Finding the biaxial strain in the (0001) plane that gives Al2PN (P3m1) the wanted strain normal to the plane

Goal: find the biaxial strain in the (0001) plane at which the strain normal to the plane of Al2PN (P3m1) is 0.578 %, give or take 0.050 %. The calculations are done with PBEsol in GPAW. The available settings are -1, -0.5, +0.5 and +1 %, and no others can be run.

Our first run is at −0.5 %, with a result of 0.267 %.

The value so far is too low. Since a crystal that is stretched in a plane usually gets thinner across it, the next setting to try is −1 %, and it gives 0.562 %.

This is close enough to the target of 0.578 %, which ends the search after two runs.